The target is a volume per atom of 15.1 Å³, within 0.3 Å³. There are 13 crystals that contain vanadium to choose from. Candidates are calculated one by one, using PBE+U in VASP 6.6.1.

The table lists the mean atomic mass of each candidate. These values are already known.

| candidate | structure | mean atomic mass (u) |
|---|---|---|
| V4TlO8 | P1 | 41 |
| VCrO2F4 | P3_1 | 26 |
| VAg2SiO5 | P4/nmm | 42 |
| VCuAgF6 | P4_2nm | 37 |
| V2In2Sb2O9 | Pbam | 48 |
| NaYVO4 | Pbcm | 32 |
| Li5VO4 | Pmn2_1 | 15 |
| Ba2VO4 | P2_1/c | 56 |
| Cs2V2Bi2O7 | Imm2 | 69 |
| V3Pd2O9 | Cc | 36 |
| LiVGaO4 | C2/c | 27 |
| VZnTl2F7 | Ima2 | 60 |
| VAgAu2O4 | C2/c | 77 |

Among crystals that contain vanadium, a higher mean atomic mass mostly goes with a larger volume per atom. Earlier results show this. We use it to pick the next candidate.

First comes VCuAgF6. Its result is 13.7 Å³. That is too low. So the next crystal should have a higher mean atomic mass. The choice is V4TlO8, with a mean atomic mass of 41 u. It gives 12.1 Å³. Against the rule of thumb, V4TlO8 moved the result away from the target. The mean atomic mass is not the only factor. The search continues. Being below the target, this pointed towards a higher mean atomic mass, so I took Ba2VO4 next, with a mean atomic mass of 56 u, and got 18.0 Å³. Use a straight line through the two latest results. It suggests a mean atomic mass of about 49 u. The nearest candidate left is V2In2Sb2O9, at 48 u. It gives 14.9 Å³. The search ends here. This crystal is the one sought.